# Screening crystals of three elements by effective hole mass

To find which of 11 crystals of three elements reaches an effective hole mass of 1.004 mₑ (within 0.040 mₑ), I ran PBEsol in VASP 6.6.1 on one candidate after another.

From earlier calculations I already had the minimum direct gap of each candidate:

| candidate | structure | minimum direct gap (eV) |
|---|---|---|
| B5Sb4As | R3m | 0.79 |
| Na2AgI3 | P-3m1 | 2.35 |
| Ba3Lu2S6 | I4/mmm | 1.38 |
| NaBiTe2 | Fdd2 | 0.65 |
| NaLi4F5 | I4/mmm | 7.84 |
| ZnBeTe2 | Pmc2_1 | 1.85 |
| YGa2N3 | I-4m2 | 1.62 |
| RbScSe2 | R-3m | 1.96 |
| ScNbO4 | P-4m2 | 2.18 |
| Rb2SnAs2 | Ibam | 1.03 |
| Sc2Sn2O7 | Fd-3m | 2.82 |

Among crystals of three elements, a larger minimum direct gap has mostly gone with a larger effective hole mass in earlier results. I relied on that when picking candidates. The first run, on Ba3Lu2S6, gives 0.620 mₑ. The value is too low, so Sc2Sn2O7 is tried next for its larger minimum direct gap of 2.82 eV. It gives 1.014 mₑ. This is the one, and the search ends here.